**Shear strain between [001] and [110] as a control parameter for the band gap of MgSe (zinc blende)**

For MgSe (zinc blende), the shear strain between [001] and [110] is sought at which the band gap comes to 3.76 eV, with a tolerance of 0.01 eV. The runs are mBEEF calculations performed in VASP. Within the present scheme, calculations are possible exclusively at 0, +1.12, +2.25 and +3.38 %.

A first calculation at 0 % gives 3.79 eV. The search began at an extreme of the available settings. The value obtained there was too high, which leaves only settings on one side. Of these, +2.25 % is taken next and gives 3.72 eV.

Linear estimation from the last two results places the target near +1.0 %. The closest setting available is +1.12 %, where the value is 3.76 eV. With this result inside the tolerance, the search ends.

A complete record of the runs described above, in the order in which they were made, is given in the following table.

```
strain (%)  band gap (eV)
0                    3.79
2.25                 3.72
1.12                 3.76
```